At which pressure does the density of ScHO2 (Cmc2_1) come to 3.275 g/cm³, within 0.010 g/cm³? Calculations with rev-vdW-DF2 in Quantum ESPRESSO 7.5 answer this. Only the settings 0, 2, 4 and 6 GPa are available for this search.

Starting at 2 GPa, the calculation gives 3.145 g/cm³. The value so far is too low. Since pressure raises the density, the search moves to 6 GPa, which gives 3.277 g/cm³. This lies within the tolerance, so the search stops here.